Out of 10 crystals that contain arsenic, which one has a band gap of 2.8 eV, within 0.1 eV? We calculate band gap one candidate at a time with PBE0 in PySCF 2.15.1. All structures had already been relaxed with PBEsol before these calculations. The table below gives the mean atomic mass for all candidates, known in advance.

```
candidate    structure  mean atomic mass (u)
Ca3SbAs          Pm-3m                  63.4
AlBAs2           P-4m2                  46.9
In2SbAs          P-4m2                 106.6
Al2AsP              Cm                  40.0
AlAs          wurtzite                  51.0
Ga3AsP2           P3m1                  57.7
GaIn3Sb2As2       P3m1                 100.9
Al3SbAs2         I-4m2                  58.8
In4SbAs3         P-43m                 100.7
ZnSnAs2          P-4m2                  83.5
```

For crystals that contain arsenic, a higher mean atomic mass has mostly gone with a smaller band gap in earlier results, so that's a useful guide here. Starting with GaIn3Sb2As2, the result is 0.0 eV. This is too low. A crystal with a lower mean atomic mass is next. This is AlBAs2, with a mean atomic mass of 46.9 u. It gives 2.1 eV. Since the result is below the target, we pick Al2AsP with its lower mean atomic mass of 40.0 u. That gives 2.8 eV. That matches the target of 2.8 eV within the tolerance, so this crystal is the one we wanted.